## Setting pressure for a target minimum direct gap in Rb2Se (antifluorite)

Which pressure gives Rb2Se (antifluorite) a minimum direct gap of 3.50 eV? The tolerance is 0.02 eV. Runs with HSE06 in VASP 6.6.1 settle this. The crystal structures had been relaxed beforehand with PBEsol. Only the settings 0, 0.5, 1 and 2 GPa are available for runs.

Starting at 0 GPa gives a value of 3.13 eV.

The first setting tried was the outermost one available. The value it produced was too low. Only one direction is left open. The next run uses 0.5 GPa and returns 3.23 eV.

A straight line through the last two runs reaches the target at about 1.85 GPa. The nearest available setting is 2 GPa. It gives 3.50 eV.

This lies within the tolerance, and the search ends.